Picking one of the crystals that contain gadolinium by its elastic constant C13

The task is to pick out, from 14 crystals that contain gadolinium, a crystal whose elastic constant C13 is 51.3 GPa within 3.0 GPa. Each candidate is calculated in turn with MACE-MPA-0, using MACE 0.3.16.

From earlier calculations, the formation energy of each candidate is already known. Here they are:

| candidate | formation energy (eV/atom) |
|---|---|
| GdLuO3 (P3m1) | −3.6647 |
| NaGdGa6 (P4/mmm) | −0.2629 |
| GdLuO3 (P-3m1) | −3.6673 |
| LiGdSO (P4/nmm) | −2.4721 |
| KGdSn2O6 (P4/mmm) | −2.1888 |
| GdPtSn2 (P4/mmm) | −0.6209 |
| LaGdGe2Sn2 (I-4m2) | −0.5059 |
| Gd4BiSbO4 (P4/mmm) | −2.7593 |
| GdRu3Si2 (P6/mmm) | −0.6758 |
| GdAlHg (P6_3/mmc) | −0.4546 |
| LaGdSeO2 (P3m1) | −3.2036 |
| Gd2AlGaO6 (R3) | −3.0016 |
| GdZnTl (P6_3/mmc) | −0.3363 |
| GdGaO3 (R3c) | −2.7747 |

For crystals that contain gadolinium, earlier results suggest that the formation energy and the elastic constant C13 mostly move in opposite directions: a higher formation energy tends to mean a lower elastic constant C13. I chose the candidates with this in mind.

Starting with GdAlHg, the result was 42.5 GPa.

Too low, so the search moved to a lower formation energy. The next candidate, GdRu3Si2 with −0.6758 eV/atom, gave 157.8 GPa.

The linear estimate from the last two results is a formation energy of about −0.4715 eV/atom. The remaining candidate nearest to that is LaGdGe2Sn2, at −0.5059 eV/atom, and it gave 46.1 GPa.

That is too low, so the next candidate has a lower formation energy: GdPtSn2, with −0.6209 eV/atom. It gave 65.9 GPa.

To answer your question: we did not find a match. The rule guiding the search, together with what we have computed, puts the formation energy of the wanted crystal somewhere from −0.6209 eV/atom to −0.5059 eV/atom. None of the candidates we have not yet tried lies in that window. The nearest result was that of LaGdGe2Sn2, with 46.1 GPa.